**Screening crystals of space group P6_3mc for a target elastic constant C13**

In this exercise we look among 13 crystals of space group P6_3mc for one with an elastic constant C13 of 40 GPa, within 4 GPa. The elastic constant C13 is calculated for one candidate at a time with PET-OMat-S in UPET. The table below lists the mean nearest-neighbour distance of every candidate, taken from earlier calculations.

| candidate | mean nearest-neighbour distance (Å) |
|---|---|
| ScAlAu | 2.7204 |
| ZnS | 2.3586 |
| Cs6ZnSe4 | 3.1487 |
| VAlC2 | 1.9145 |
| MoGe2C3 | 1.9966 |
| Zn2CdSe3 | 2.5164 |
| Zn2CdO3 | 2.0266 |
| MgHgS2 | 2.5037 |
| Zn2CdS3 | 2.3894 |
| ZnHgSe2 | 2.5471 |
| Zn2CdTe3 | 2.7083 |
| TaAlC2 | 2.0344 |
| KSnAs | 2.9526 |

Among crystals of space group P6_3mc, earlier results show that the elastic constant C13 is mostly lower when the mean nearest-neighbour distance is larger, which gives us a sensible order in which to test the candidates.

1. Our first choice is Zn2CdTe3. Its elastic constant C13 is 22 GPa.
2. That falls short of the target, so we move to Zn2CdSe3, which has a smaller mean nearest-neighbour distance of 2.5164 Å. The calculation gives 31 GPa.
3. A straight line through the last two results puts the target at a mean nearest-neighbour distance of about 2.3245 Å. Nearest remaining: ZnS (2.3586 Å), which gives 39 GPa.

The search among the crystals is complete, since this one meets the target of 40 GPa.